### Setting the pressure to match a wanted change in volume per atom for CdO (rock salt)

This search looks for the pressure that brings the change in volume per atom of CdO (rock salt) to -4.8 % within 0.2 %, using VASP with PBEsol. The set of settings that can be run is fixed to 2, 4, 6 and 8 GPa.

The first run, at 2 GPa, gives -1.3 %. With the first run at the end of the range already too high, every remaining candidate lies on one side. The workflow picks 4 GPa and obtains -2.5 %. A straight line through the last two runs reaches the target at about 7.8 GPa. The nearest available setting is 8 GPa, which gives -4.8 %. That is close enough to -4.8 %, and the search ends after three runs.

Every run so far appears in the table below, in the order in which it was made.

| pressure (GPa) | change in volume (%) |
|---|---|
| 2 | -1.3 |
| 4 | -2.5 |
| 8 | -4.8 |